Reaching a target band gap in C11F7 (C2/m) by adjusting the pressure

The question is at which pressure the band gap of C11F7 (C2/m) reaches 2.042 eV, within 0.008 eV. Calculations with optPBE-vdW in VASP 6.6.1 are used to answer it. The accessible settings are limited to 0, 2, 4 and 8 GPa.

The first setting tried is 0 GPa. It gives 2.148 eV. The opening run, at an outermost setting, returned a value above the target. All remaining candidates lie on one side of it. The search continues with 2 GPa, which gives 2.087 eV.

A linear estimate from the last two results points to about 3.5 GPa. The closest setting that can be used is 4 GPa. It yields 2.045 eV. This meets the target of 2.042 eV within the tolerance. Three runs were needed in total.